**Selection of films with (11-20) faces by surface energy**

Among 12 films with (11-20) faces, one is sought whose surface energy lies within 0.040 J/m² of 1.010 J/m². Candidates are calculated one after the other, using EAM in LAMMPS.

For each candidate, the mean nearest-neighbour distance is known from earlier calculations. The values follow.

```
candidate       crystal structure    film  mean nearest-neighbour distance (Å)
FeCo(11-20)                  R-3m   6.4 Å                                2.465
NiCu(11-20)                  R-3m   8.7 Å                                2.489
Ti2TaW3(11-20)               P3m1   9.0 Å                                2.748
AlCoAg(11-20)                P3m1   7.0 Å                                2.566
Al(11-20)                     hcp  21.5 Å                                2.804
CoAg(11-20)               WC type   5.4 Å                                2.524
Ag(11-20)                P6_3/mmc   5.7 Å                                2.795
AlAg(11-20)                  R-3m   5.9 Å                                2.759
Ni6Pt(11-20)                 R-3m   5.1 Å                                2.466
AuPd(11-20)                  R-3m   7.2 Å                                2.701
PdPt(11-20)                  R-3m   5.5 Å                                2.617
AgAu(11-20)               WC type   4.4 Å                                2.704
```

For films with (11-20) faces, the surface energy mostly falls as the mean nearest-neighbour distance rises. Earlier results show this. The choice of the next candidate follows it.

The search starts with NiCu(11-20). The result is 2.783 J/m². Above the target. The search turns to Al(11-20), whose mean nearest-neighbour distance is 2.804 Å, a larger value. Its result is 0.982 J/m². The crystal meets the target. No further candidates are needed.